Question: at which strain along [11-20] under uniaxial stress does Ti2Sn2Se7S (P3m1) reach a volume per atom of 23.940 Å³, to within 0.010 Å³? The answer comes from rev-vdW-DF2 calculations run in VASP. The available runs cover 0, +0.8, +1.6 and +2.4 %, and nothing in between or beyond.

The first run, at 0 %, gives 23.773 Å³.

So far the result is too low. We know that stretching a crystal usually gives it more volume, so the search moves to +0.8 %. That run gives 23.857 Å³.

From the last two runs, a linear estimate gives roughly +1.59 %. The next run is at +1.6 %, the nearest available, and gives 23.939 Å³.

That counts as a match for the target, and the search ends here after three runs.